From 14 crystals that contain germanium, find one with a longitudinal speed of sound of 3.128 km/s, to within 0.200 km/s. Candidates are calculated singly with PET-OMAD-S in UPET.

Known volumes per atom of the candidates, from earlier calculations, are listed below.

| candidate | structure | volume per atom (Å³) |
|---|---|---|
| GeSn4PbSe6 | C2/m | 25.85 |
| Ge3SeS2 | P-3m1 | 19.82 |
| GeSn | zinc blende | 28.51 |
| Hf2Si4Ge3C3 | P3m1 | 17.21 |
| GePbTeSe | R3m | 27.25 |
| MgGeN2 | I-42d | 11.78 |
| Ti3VSi2Ge2 | Pmmm | 14.47 |
| Ba3Ge2 | P4_32_12 | 32.89 |
| HfSiGe4N8 | R3m | 10.29 |
| Ti2WSi5Ge | C2 | 13.85 |
| Ba2GeSn5 | Amm2 | 29.74 |
| NaBe2Ge2 | P4/nmm | 15.20 |
| Hf2Ni2GeSn | P-4m2 | 17.31 |
| TiTaSi2Ge2 | C2 | 14.85 |

Among crystals that contain germanium, a larger volume per atom has mostly gone with a lower longitudinal speed of sound in earlier results, so the search uses this as a guide.

First comes NaBe2Ge2. Its longitudinal speed of sound is 5.416 km/s.

To bring the value down, GeSn4PbSe6 is taken next, since its volume per atom is larger (25.85 Å³). The result is 3.655 km/s.

From the last two results, a linear estimate points to a volume per atom of about 29.04 Å³. Of the remaining crystals, GeSn, at 28.51 Å³, is nearest. It gives 3.847 km/s.

Against the rule of thumb, GeSn moved the value away from the target. The volume per atom alone does not decide, and the search goes on. To bring the value down, Ba3Ge2 is taken next, since its volume per atom is larger (32.89 Å³). The result is 3.032 km/s.

The search therefore ends here, after four runs, with the crystal that reaches 3.128 km/s.